# Searching crystals that contain tellurium for a target elastic constant C12

Among 13 crystals that contain tellurium, one with an elastic constant C12 of 78.2 GPa is sought, within 2.0 GPa. The candidates are calculated one by one with r2SCAN+rVV10 in the unnamed code. The table below lists the volume per atom of each candidate. These values come from earlier calculations.

| candidate | volume per atom (Å³) |
|---|---|
| Sb2Te2S (R3m) | 29.547 |
| Mo4Te3Se4S (P3m1) | 22.064 |
| WMoTe2S2 (P-6m2) | 21.529 |
| VCrTe4 (P-3m1) | 25.854 |
| Sr2CuTeO6 (I4/m) | 12.408 |
| SnTe (rock salt) | 31.706 |
| Bi2Te2Se (R-3m) | 32.960 |
| MoTeS (R3m) | 21.449 |
| Cd2TeSe (P3m1) | 31.436 |
| GeTe (R3m) | 27.126 |
| Mo2TeSeS2 (R3m) | 20.344 |
| ReTeS (R3m) | 20.986 |
| Ga3InTeSe3 (P3m1) | 27.209 |

Earlier results for crystals that contain tellurium show a trend. Those with a larger volume per atom mostly have a lower elastic constant C12. This trend guides the choice of candidates.

The first crystal tried is Ga3InTeSe3, with an elastic constant C12 of 24.0 GPa. This lies below the target. Next is Sr2CuTeO6, whose volume per atom is smaller, at 12.408 Å³. Its result is 90.4 GPa. The value exceeds the target. The search moves to a larger volume per atom. Mo2TeSeS2 has 20.344 Å³ and gives 47.8 GPa. Result: none found. The volume per atom sought lies between 12.408 Å³ and 20.344 Å³, judging by the search rule and the data gathered. Every candidate inside that window has already been tried. The best result belongs to Sr2CuTeO6, at 90.4 GPa.